The task is to find, among 11 crystals that contain gallium, one whose band gap is 0.5 eV, within 0.1 eV. I calculate candidates one by one with r2SCAN+rVV10 in the unnamed plane-wave code. Here is the volume per atom for each candidate, as known from earlier calculations.

| candidate | structure | volume per atom (Å³) |
|---|---|---|
| Al2GaN3 | Imm2 | 10.69 |
| Ga2O3 | C2/m | 10.42 |
| GaSb | zinc blende | 28.44 |
| GaS | P6_3/mmc | 21.59 |
| GaN | Cmcm | 11.13 |
| GaN | wurtzite | 11.30 |
| GaSe | P6_3/mmc | 24.58 |
| GaAl3N4 | P4/mmm | 8.50 |
| Ga2GeO4 | P-42m | 14.06 |
| GaN | zinc blende | 11.31 |
| Ga2O3 | P-3m1 | 10.29 |

The choice follows a trend from earlier results for crystals that contain gallium: a larger volume per atom mostly comes with a smaller band gap.

GaAl3N4 goes first, at 3.2 eV. The value is too high. Next is GaSb, with a larger volume per atom of 28.44 Å³, and it gives 0.5 eV. This meets the target 0.5 eV within the tolerance, and the search ends with this crystal.